## Which of the crystals of space group Pmmm that contain carbon has the wanted density

The target was a density of 8.97 g/cm³, within 0.30 g/cm³. The candidates were 15 crystals of space group Pmmm that contain carbon. I calculated one at a time, with MACE-MPA-0 in MACE. Each candidate's mean atomic mass was already available:

| candidate | mean atomic mass (u) |
|---|---|
| ZrHf3C3O | 84.84 |
| Ti2CN | 30.44 |
| Nb2CN | 52.96 |
| Mn3In2Ru3C2 | 72.17 |
| TiCrCN | 31.47 |
| Lu2CoRuC2 | 88.99 |
| Lu2CoIrC2 | 104.19 |
| ZrHf3AsC3 | 92.21 |
| Lu2CoPtC2 | 104.66 |
| Hf4CN3 | 96.00 |
| V4CN3 | 32.23 |
| Cd2Co3Ni3C2 | 60.17 |
| Mg2Co3Ni3C2 | 42.55 |
| ZrHf3C3N | 84.59 |
| Ta8C3N5 | 97.10 |

Earlier results for crystals of space group Pmmm that contain carbon show that those with a higher mean atomic mass mostly have a higher density. I used that to pick the next candidate.

First up was TiCrCN. The result was 5.85 g/cm³.

The result was below the target. So I went to a higher mean atomic mass and chose Nb2CN (52.96 u). That gave 7.85 g/cm³.

From the last two results, a linear estimate suggests a mean atomic mass of about 64.99 u. So I ran Cd2Co3Ni3C2, whose mean atomic mass of 60.17 u is closest. That gave 8.77 g/cm³.

This one fits, so I stopped here.